# Li4HN (I4_1/a): finding the thickness of a film with (110) faces that gives a chosen band gap

For Li4HN (I4_1/a), the aim is a band gap of 2.74 eV within 0.03 eV. The thickness of a film with (110) faces is varied, and each setting is calculated with HSE06@PBE in GPAW 26.7.0. Before these calculations, all structures were relaxed with r2SCAN. The available settings for this search are 3.4, 5.1, 6.8 and 8.5 Å, so the answer has to be taken from these alone.

At 3.4 Å, the starting point, the result is 2.28 eV.

Since the value from the first run is too low and that run already used the end of the range, every remaining candidate lies on one side. The next candidate, 6.8 Å, gives 2.73 eV.

Since this matches the target of 2.74 eV within the tolerance, no further runs are needed.